The effective electron mass of 10 crystals that contain germanium is calculated one by one with GLLB-SC in GPAW 26.7.0 until one comes within 0.020 mₑ of 0.195 mₑ. Structural relaxation had been done earlier, with PBEsol. Earlier calculations give the following minimum direct gap for each of the candidates.

| candidate | structure | minimum direct gap (eV) |
|---|---|---|
| ZrSi2GeO8 | C2 | 7.960 |
| GePb2Te2S | P3m1 | 1.033 |
| Ge3TeSeS | Cm | 0.668 |
| SiGe3Sn2N8 | Cm | 2.214 |
| GeSnSe4 | I-4 | 2.289 |
| Si3Ge3N8 | R3 | 4.916 |
| SiGe5N8 | R-3m | 3.875 |
| GeSnO4 | Pmn2_1 | 2.920 |
| Ge2SiN4 | R3m | 3.732 |
| Ti2Pt2SiGe | R3m | 1.853 |

Since earlier results for crystals that contain germanium show a larger minimum direct gap mostly going with a larger effective electron mass, the minimum direct gap is used to guide the choice.

The first candidate is ZrSi2GeO8, and its effective electron mass comes out as 0.783 mₑ. With the value too high, a candidate with a smaller minimum direct gap follows. Ti2Pt2SiGe, whose minimum direct gap is 1.853 eV, gives 0.586 mₑ. The result lies above the target. The next candidate therefore has a smaller minimum direct gap: Ge3TeSeS, at 0.668 eV, which gives 0.192 mₑ. With this, the search has found the crystal it was looking for after three runs.